At which biaxial strain in the (0001) plane does the density of states near the Fermi level of TaSe2 (R-3m) reach 0.54 states/eV per atom, within 0.01 states/eV per atom? Calculations with r2SCAN+D3(BJ) in GPAW 26.7.0 answer this. Calculations can be run at -1.6, -0.8, 0, +0.8 and +1.6 % only.

The search starts at -0.8 %, with a result of 0.51 states/eV per atom. The result lies below the target, and a single run gives no direction. The run at -1.6 % gives 0.49 states/eV per atom. Wrong direction. The next run, at +0.8 % on the other side, gives 0.56 states/eV per atom. The last two runs, joined by a straight line, put the target at about +0.11 %. The run at 0 %, nearest available, gives 0.53 states/eV per atom. This is within the tolerance. The search is complete after four runs.